This search looks among 12 crystals of space group Fmm2 for one whose minimum direct gap is 4.863 eV within 0.200 eV, calculating candidates one by one with PBE in VASP.

The candidates and their volumes per atom, known from earlier calculations, are listed below.

| candidate | volume per atom (Å³) |
|---|---|
| Sc2Ag2TeSe3 | 29.575 |
| Al3GaSb2As2 | 26.801 |
| Cs2Au2Br5Cl | 36.579 |
| Cs2SnI3Br3 | 44.465 |
| Si3SnO8 | 20.333 |
| K2SnI3Br3 | 40.716 |
| Zn2Pb2TeSe3 | 32.585 |
| Mg2Zn2TeSe3 | 26.802 |
| Zn2Cd2TeSe3 | 28.026 |
| Si3CO8 | 15.744 |
| SiSnS4 | 29.849 |
| Cu3BiP2Cl2 | 20.933 |

Since earlier results for crystals of space group Fmm2 show a larger volume per atom mostly accompanying a smaller minimum direct gap, the search among them relied on this tendency.

We begin with Cu3BiP2Cl2, which gives 0.391 eV. The result is below the target, so Si3CO8, with a smaller volume per atom of 15.744 Å³, is calculated next and gives 5.262 eV. Since the result lies above the target, we turn to a crystal with a larger volume per atom, namely Si3SnO8 (20.333 Å³), which yields 3.357 eV. After three runs, no untried candidate remains with a volume per atom between 15.744 Å³ and 20.333 Å³, which is the interval where the results and the guiding rule place the wanted crystal. Of the crystals computed, Si3CO8 came closest, with 5.262 eV.